### Screening crystals of space group Cm that contain bromine by effective electron mass

Here the question is which of 12 crystals of space group Cm that contain bromine has an effective electron mass of 0.621 mₑ, within 0.020 mₑ. To answer it, I calculate the effective electron mass with PBEsol in VASP, one crystal at a time. The following table lists the band gap for every candidate, as known from earlier calculations.

| candidate | band gap (eV) |
|---|---|
| Cs3Mg3BrCl8 | 4.632 |
| Ca4IBr7 | 3.906 |
| Cs2IBrO6 | 3.082 |
| Rb2Ge2I3Br3 | 0.446 |
| Cs2Ge2I3Br3 | 0.466 |
| Ca4I5Br3 | 3.458 |
| Cs2Ge2Br3Cl3 | 0.745 |
| CsSrBr3 | 4.186 |
| Cd2Bi2S4IBr | 1.673 |
| Rb3Ge3I6Br2Cl | 0.522 |
| K2Li3TlI3Br3 | 3.297 |
| Rb2BrClO6 | 3.898 |

Earlier results for crystals of space group Cm that contain bromine show that those with a larger band gap mostly have a larger effective electron mass. I use this to guide my choice. My first calculation is for Rb2Ge2I3Br3, and it gives 0.103 mₑ. That is too low, so I turn to a crystal with a larger band gap: Ca4I5Br3, whose band gap is 3.458 eV. It gives 0.626 mₑ. So this is the crystal the search was after, and I stop here.